# Search among crystals that contain germanium for a target band gap

Candidates are taken from 10 crystals that contain germanium and calculated one by one with the unnamed code at the HSE06 level, until one has a band gap within 0.2 eV of 4.1 eV. Structure relaxation was carried out with PBEsol prior to the calculations reported here.

Known values of mean atomic mass for all candidates:

```
candidate       structure  mean atomic mass (u)
Si5Ge3Sn2            Imm2                 59.57
LiGeBO4               I-4                 22.05
Ge4Te3Se              R3m                 94.04
LuScSiGeO7             P1                 39.33
Ge3As4             P6_3/m                 73.94
K2Ag2SiGeO6            C2                 40.89
Si3Ge              P2_1/m                 39.22
Hf3GeO8              Cmmm                 61.34
HfSi3Ge2Sn2O16       Pmm2                 37.56
HfTi2GeO8              Pm                 39.57
```

For crystals that contain germanium, earlier results indicate that the band gap is mostly smaller where the mean atomic mass is higher. Candidates are selected accordingly.

First calculated: LiGeBO4, with a band gap of 6.7 eV.

Above target. A candidate with a higher mean atomic mass is taken: K2Ag2SiGeO6, mean atomic mass = 40.89 u, giving 2.7 eV.

Linear estimate from the last two results: mean atomic mass ≈ 34.30 u. Nearest remaining candidate: HfSi3Ge2Sn2O16 (37.56 u), result 4.0 eV.

This crystal is the one that was looked for.